## Finding a chosen band gap among crystals that contain bismuth

Among 9 crystals that contain bismuth, one is wanted with a band gap of 5.88 eV, give or take 0.10 eV. The band gap comes from HSE06 calculations in VASP, run for one candidate at a time. Before these calculations, all structures had been relaxed with PBE.

The table below gives the known mean atomic mass for each candidate.

```
candidate      structure  mean atomic mass (u)
Sc2BiSbTe4Se2         Pm                   109
AuBiTe2             P3m1                   165
AlInBi2             P3m1                   140
BeBi3PS4           P-43m                    88
NaBiTeSe             R3m                   110
BiF3                Pnma                    66
LuBiO3              P3m1                    86
SnBi2Te2S2         I-4m2                   122
Cs2K2Ag2BiSb          Pm                   111
```

Among crystals that contain bismuth, a higher mean atomic mass has mostly gone with a smaller band gap in earlier results. That is a useful guide for picking the next candidate. The search starts with Cs2K2Ag2BiSb, which gives 1.43 eV. That is too low, so the next candidate has a lower mean atomic mass: LuBiO3, with 86 u. It gives 3.00 eV. The value falls short, so the search turns to BiF3, whose mean atomic mass is lower at 66 u. Its result is 5.95 eV. That matches 5.88 eV within the tolerance, so this crystal is the one sought, found after three runs.